The question here is which of 12 crystals that contain carbon has a Young's modulus of 321 GPa, within 10 GPa. The Young's modulus is calculated with PET-OMAD-S in UPET 0.3.1, for one candidate at a time. For each of the candidates, the formation energy has been determined in previous calculations. The values are as follows.

| candidate | formation energy (eV/atom) |
|---|---|
| Ge2Pb5C3 (R3m) | 1.0947 |
| HfTa2SiC4 (P3m1) | −0.0343 |
| HfTi2MoC4 (C2/m) | −0.7367 |
| ScRh6Te2C2 (Pm) | −0.1430 |
| Zr2Si4Ge3C3 (P3m1) | 0.0715 |
| Nb2SiC (Pmc2_1) | −0.2598 |
| Zr2HfCN2 (P3m1) | −1.6808 |
| Sc2Cd2P2C (P-6m2) | −0.3254 |
| Zr3MoC4 (C2/m) | −0.7262 |
| Ta3WSi4C8 (I-4m2) | 0.2102 |
| Mo2SiC (P-6m2) | −0.2388 |
| Nb3V3CN5 (Cm) | −1.1409 |

Earlier results for crystals that contain carbon show that those with a higher formation energy mostly have a lower Young's modulus. This guides the choice among the candidates.

The first candidate is ScRh6Te2C2, whose Young's modulus comes out as 84 GPa. Since the result falls short of the target, we turn to a lower formation energy and take Nb3V3CN5, with −1.1409 eV/atom, which gives 432 GPa. Joining the last two results by a straight line suggests a formation energy of about −0.8226 eV/atom for the target. Among the crystals not yet calculated, HfTi2MoC4, with −0.7367 eV/atom, lies nearest, and its result is 388 GPa. As the last result is too high, we move to Sc2Cd2P2C, whose formation energy is higher at −0.3254 eV/atom, and obtain 106 GPa. A straight line through the last two results puts the target at a formation energy of about −0.6390 eV/atom. Of the candidates left, Zr3MoC4 comes nearest, with −0.7262 eV/atom, and it gives 376 GPa. With the value of 376 GPa for Zr3MoC4 as the nearest result, the search has reached its end. What has been computed so far, read together with the rule that shaped the search, requires a formation energy between −0.7262 eV/atom and −0.3254 eV/atom. Among the candidates still untried, none has a formation energy in that range.